Which of 10 crystals of space group Ima2 has a lattice parameter a of 8.517 Å, within 0.020 Å? We calculate the lattice parameter a with GFN1-xTB in tblite 0.8.0, one candidate at a time. The following table lists the mean atomic mass of each candidate, which is known beforehand.

| candidate | mean atomic mass (u) |
|---|---|
| GaAlAs2 | 62 |
| Al2AsP | 40 |
| In2AsP | 84 |
| AlInP2 | 51 |
| B2PN | 17 |
| Al3GaSbAs3 | 62 |
| SiGe5Sn2 | 79 |
| Al2GaInAsP3 | 51 |
| GaAlP2 | 40 |
| AlGa2InAsP3 | 56 |

Earlier results for crystals of space group Ima2 show that those with a higher mean atomic mass mostly have a larger lattice parameter a. This guides the choice of candidates. The first candidate is AlInP2, and its lattice parameter a comes out as 8.127 Å. The value lies below the target. We therefore choose GaAlAs2, with a higher mean atomic mass of 62 u, and obtain 8.021 Å. Here GaAlAs2 departs from the expected trend and moves away from the target, so more than the mean atomic mass matters. The search continues. We are below the target and move to SiGe5Sn2, whose mean atomic mass of 79 u is higher. This gives 8.372 Å. Since the result falls short of the target, the next candidate has a higher mean atomic mass. We take In2AsP (84 u) and find 8.509 Å. Here the result agrees with the target of 8.517 Å, which identifies this crystal as the one sought.